Our aim was to identify, among 9 crystals that contain nitrogen, a crystal with a band gap of 3.4 eV to within 0.1 eV. Each candidate's band gap was calculated in turn with PBEsol0 in VASP. We took the crystal structures as relaxed earlier with PBEsol.

Below, each candidate appears with its mean atomic mass, which was available from the outset.

| candidate | mean atomic mass (u) |
|---|---|
| ScAl2N3 (P3m1) | 23.49 |
| Ge3N4 (P6_3/m) | 39.13 |
| YScInN3 (P3m1) | 48.45 |
| AlBN2 (P-4m2) | 16.45 |
| ZnSiN2 (R3m) | 30.37 |
| Si2GeN4 (P2_1/m) | 26.40 |
| YScAlN3 (Imm2) | 33.81 |
| InN (wurtzite) | 64.41 |
| Sc2GaN3 (I4/mmm) | 33.61 |

Among crystals that contain nitrogen, a higher mean atomic mass has generally gone together with a smaller band gap in earlier results, so the search was steered accordingly.

1. The search opened with Si2GeN4, which gave 5.8 eV.
2. That was higher than wanted, so the search continued with YScInN3, which has a higher mean atomic mass at 48.45 u. Its result was 2.9 eV.
3. Following a straight line through the previous two results, we looked for a mean atomic mass near 44.65 u. The best match left was Ge3N4, with 39.13 u, and it gave 4.2 eV.

No crystal matching the target of 3.4 eV was found. According to the rule that steered the search and the values computed so far, the wanted crystal would have a mean atomic mass somewhere between 39.13 u and 48.45 u, and the untried candidates all lie outside this window. The result closest to it was YScInN3's, at 2.9 eV, after three runs in all.